# Going through crystals that contain chromium for one with the wanted Young's modulus

Task: among 12 crystals that contain chromium, find one with a Young's modulus of 178 GPa to within 10 GPa. Candidates are calculated one after another with MACE-MPA-0 in MACE.

From earlier calculations we already know the volume per atom for every candidate. Here they are:

\begin{tabular}{lr}
\hline
candidate & volume per atom (Å³) \\
\hline
CrWMo2B16 (P-1) & 8.35 \\
CrFe2Co2Ni7 (P-4m2) & 11.18 \\
CrRe2 (P-3m1) & 14.24 \\
CrMoC2 (P-3m1) & 9.48 \\
CrMoN (P4/nmm) & 10.84 \\
CrSi2 (P6\_222) & 11.90 \\
Cr3Ga2Fe3C2 (P-4m2) & 11.20 \\
Cr4AlAuS8 (F-43m) & 18.47 \\
TaCrO4 (Cmmm) & 11.27 \\
ZrCrRu2 (P4/mmm) & 15.51 \\
Cr3Fe3Sn2 (P-6m2) & 14.11 \\
CrW3Mo2N6 (C2/m) & 9.76 \\
\hline
\end{tabular}

For crystals that contain chromium, past results show volume per atom and Young's modulus mostly moving in opposite directions: a larger volume per atom, a lower Young's modulus. That steers the search. Run 1 is CrMoC2, and the Young's modulus comes out as 503 GPa. The last result is above the target, so the search moves to a larger volume per atom. ZrCrRu2, with 15.51 Å³, gives 174 GPa. This is the crystal we were looking for, found after two runs.